This search targets a maximum zone-centre phonon frequency without LO shift of 972.32 cm⁻¹, within 30.00 cm⁻¹, among 13 crystals that contain potassium. Each candidate is calculated separately with MACE-MPA-0 in MACE. Previous calculations provide the following values of mean nearest-neighbour distance for the candidates:

```
candidate    structure  mean nearest-neighbour distance (Å)
KLaHf2Se6       P4/mmm                                 2.79
KAuO2            P-3m1                                 2.40
KSn2BiO6         Fm-3m                                 2.20
KLiNb2O6           R32                                 2.10
K3Ca2Cl7        I4/mmm                                 2.85
KAlGeO4           P31c                                 1.94
KScZr2O6          Pmm2                                 2.11
K2HgSnI6        P4/mmm                                 3.25
KLuTe2            R-3m                                 3.17
KLaRu2S6        P4/mmm                                 2.52
K2NbBiO6            R3                                 2.17
KTiCuN2          P-4m2                                 2.19
K2La2Si3O10     I4/mmm                                 1.96
```

The choice of the next candidate follows a trend seen in earlier results for crystals that contain potassium: a larger mean nearest-neighbour distance mostly accompanies a lower maximum zone-centre phonon frequency without LO shift.

The search begins with KTiCuN2. Its calculated maximum zone-centre phonon frequency without LO shift is 478.77 cm⁻¹. To raise the result, the search moves to a smaller mean nearest-neighbour distance with KAlGeO4 (1.94 Å), which gives 965.76 cm⁻¹. This is the crystal sought, and the search ends after two runs.